This entry determines the biaxial strain in the (001) plane at which GaInN2 (P-4m2) attains a volume per atom of 13.296 Å³, within a tolerance of 0.008 Å³. The calculations use r2SCAN+D4 and were run in the unnamed code. It should be understood that results can be obtained solely at -0.5, 0, +0.5 and +1 %.

The first run, at 0 %, gives 13.243 Å³. The next run uses +1 % and gives 13.346 Å³. This setting was chosen because the value so far was too low, and stretching a crystal usually gives it more volume. According to a straight line through the last two points, the target lies at about +0.51 %. Of the available settings, +0.5 % is nearest. It yields 13.296 Å³. It agrees with the target of 13.296 Å³ within the tolerance, which concludes the search.